Searching among crystals that contain calcium for a target band gap

Using SCAN in VASP, we calculate the band gap of 11 crystals that contain calcium one by one until a value of 3.46 eV, within 0.10 eV, is found. Relaxation of the crystal structures had been carried out earlier, with PBEsol.

The mean atomic mass of each candidate is already known and is listed below.

```
candidate,structure,mean atomic mass (u)
CaGaTlN2,Cm,68.44
Ca2TiSnO6,P4mm,34.27
Ca3PbO,Pm-3m,68.69
SrCaTaFeO6,F-43m,46.05
SrCaZrPtO6,Pmmm,51.00
CaGaAgSb2,P3m1,92.24
SrCaTi2O6,I-42m,31.94
CaZrAl2O6,R32,28.13
CsKCa2P2,Pmmm,52.35
CaSn2PbO6,P4mm,58.07
CaPb2BiAs,P3m1,147.68
```

Earlier results for crystals that contain calcium show a tendency for the band gap to be smaller when the mean atomic mass is higher. This is used to guide the selection.

A first calculation for CaGaTlN2 yields 0.89 eV.

The value falls short of the target, so we turn to a lower mean atomic mass and calculate CaZrAl2O6 (28.13 u), which yields 4.25 eV.

The last two results define a straight line that reaches the target at a mean atomic mass of about 37.61 u. The nearest candidate still available is Ca2TiSnO6, with 34.27 u, and its result is 2.51 eV.

The result lies below the target. Moving to a lower mean atomic mass, we calculate SrCaTi2O6 (mean atomic mass 31.94 u) and find 2.68 eV.

The search ends here without a match for the target of 3.46 eV. The results obtained so far, read alongside the guiding rule, indicate that the wanted crystal should have a mean atomic mass between 28.13 u and 31.94 u. No candidate that remains untried has a mean atomic mass in this interval. Of the crystals computed, SrCaTi2O6 came closest, with a value of 2.68 eV.